The question here is which strain along [001] under uniaxial stress brings the volume per atom of PdPtTe2 (Pmmm) to 27.242 Å³ within 0.010 Å³. It is answered with PET-OMat-S calculations in UPET. At settings other than -1.5, 0, +1.5 and +3 %, no runs could be done.

The first run, at 0 %, gives 27.426 Å³.

This lies above the target. To find out which way to go, a second run is made at −1.5 %, and it gives 27.505 Å³.

A straight line through the last two runs reaches the target at about +3.5 %. The nearest available setting is +3 %, which gives 27.241 Å³.

This meets the target within the tolerance, which ended the search.